# Which of the crystals that contain arsenic has the wanted longitudinal speed of sound?

This example searches 10 crystals that contain arsenic for a longitudinal speed of sound of 4.4 km/s, within 0.1 km/s. Using UPET with PET-OMat-S, we calculate the candidates one by one.

Each candidate's mean atomic mass is known in advance. The values are as follows.

```
candidate          mean atomic mass (u)
In4SbAs2P (P-42m)                  95.2
GaTlAsP (Pmm2)                     95.0
GaIn2As2P5 (R3m)                   60.4
Sc5As4Se (I4/m)                    60.3
AlBAsN (Pmm2)                      31.7
Al4Ga4As3P5 (Cm)                   47.9
Al2GaAsP2 (Imm2)                   43.4
NiAgAsBr (R3m)                     80.3
In2SbAs (P-4m2)                   106.6
Hg3As2 (Pn-3m)                    150.3
```

Among crystals that contain arsenic, earlier results show a general pattern: where the mean atomic mass is higher, the longitudinal speed of sound is mostly lower. This helps guide the search. For the first candidate, AlBAsN, the longitudinal speed of sound is 6.6 km/s. This is above the target. A higher mean atomic mass should help. NiAgAsBr has a mean atomic mass of 80.3 u, and its result is 3.3 km/s. Joining the last two results with a straight line points to a mean atomic mass near 64.1 u. The closest remaining candidate is GaIn2As2P5, at 60.4 u, which yields 4.4 km/s. With this result the search ends: this crystal is the one that was looked for.